Target: a density of 6.191 g/cm³ for AlAgTe2 (P-3m1), within 0.010 g/cm³. The biaxial strain in the (0001) plane is varied, and each run is calculated with PET-OMat-S in UPET 0.3.1. Results can be obtained for -1.5, 0, +1.5 and +3 %, but not for intermediate or other settings.

At 0 %, the first run yields 6.362 g/cm³. Because stretching a crystal usually lowers its density, a value that is too high points to the next setting, +1.5 %. It gives 6.280 g/cm³. A straight line through the two latest results meets the target near +3.1 %, so +3 % is run next. It gives 6.186 g/cm³. This is within tolerance of the target, 6.191 g/cm³, and the search ends after three runs.